Our goal is to find, among 8 crystals of space group P3, a crystal with a band gap of 1.616 eV, to within 0.100 eV. The band gap is calculated with PBE in SIESTA 5.4.2, one candidate at a time.

The table below gives the mean atomic mass of each candidate, which we know in advance.

| candidate | mean atomic mass (u) |
|---|---|
| Ta3NbV2N6 | 68.5 |
| ZrSiGe2O8 | 32.7 |
| TaNbVN3 | 61.1 |
| Na3S2O | 24.8 |
| K3S2O | 32.9 |
| HfSiGe2O8 | 40.0 |
| SiGe2SnO8 | 35.0 |
| ZrTiSi2O8 | 26.9 |

Earlier results for crystals of space group P3 show that those with a higher mean atomic mass mostly have a smaller band gap, and we use this to guide the choice.

1. We start with ZrTiSi2O8, and its band gap comes out as 4.074 eV.
2. Too high. TaNbVN3, whose mean atomic mass is 61.1 u, is higher in mean atomic mass and gives 0.000 eV.
3. As the result falls short of the target, HfSiGe2O8, with a lower mean atomic mass of 40.0 u, is calculated next and gives 3.505 eV.

Here is where the search stops. The rule that guided us, together with everything computed so far, puts the mean atomic mass we need somewhere between 40.0 u and 61.1 u, and none of the remaining candidates lies in that range. The nearest result came from TaNbVN3, with 0.000 eV, compared with the target of 1.616 eV.